This part of the data set asks at which share of Al replaced by Ga the volume per atom of AlF3 (ReO3 type) reaches 12.33 Å³, within 0.09 Å³. The answer comes from calculations with PBEsol in VASP 6.6.1. Within this data set, results can only be looked up at 0, 33.3, 66.7 and 100 %.

The first run, at 100 %, gives 13.49 Å³. The first run used a setting at one end of the available range, and its value came out too high. Only settings on one side of it remain, so the next run uses 33.3 %. It gives 12.31 Å³. That lies close enough to the target of 12.33 Å³, so no further runs are needed. For exactly 12.33 Å³, interpolation between the runs gives a setting of about 34.4 %.